At which pressure does the lattice parameter c of HfTi2NbSi4 (Pmmm) reach 7.5277 Å, within 0.0020 Å? We answer this with r2SCAN calculations in the unnamed plane-wave code. Only the settings 0, 2, 4 and 6 GPa are available for runs.

We start at 0 GPa and obtain 7.5587 Å. So far the result is too high. We know that pressure usually shortens the lattice parameters. This points to 2 GPa as the next setting, which gives 7.5466 Å. From the last two runs, a linear estimate gives roughly 5.1 GPa. The nearest setting is 6 GPa, with a result of 7.5281 Å. The value is close enough to the target, so the search ends after three runs.